To find the biaxial strain in the (001) plane at which Sc2Al3Ga2N7 (Cm) had a minimum direct gap of 2.443 eV, within 0.005 eV, a series of revPBE calculations was run in SIESTA. The crystal structures had been relaxed with PBEsol before these calculations were made. Runs could be performed only at -3.6, -2.4, -1.2 and 0 %.

A first run was made at 0 % and gave 2.516 eV.

At the outermost setting the value was too high. This left the settings on one side only, and of these -1.2 % was taken next. It gave 2.480 eV.

A linear estimate from the last two runs put the target at about -2.4 %, so the next run was made at the nearest available setting, -2.4 %. It gave 2.446 eV.

This was within the tolerance, and the search ended there.